The question here is which pressure gives Li2Te (antifluorite) a band gap of 2.26 eV, to within 0.01 eV. Calculations with PBEsol, run in ABINIT, are used to answer it. The possible settings for a run are limited to 0, 1.5, 3 and 4.5 GPa, so the answer has to be found among these values.

At 4.5 GPa, the starting point, the calculation gives 2.13 eV. The starting setting was the most extreme one available, and the value it produced was too low. It follows that the answer must lie among the settings on one side only. The next step therefore takes 3 GPa, with the result 2.19 eV. From the last two results a linear estimate of 1.3 GPa follows. The nearest available setting to this is 1.5 GPa, which gives 2.26 eV. This value satisfies the tolerance, so the protocol stops at this point.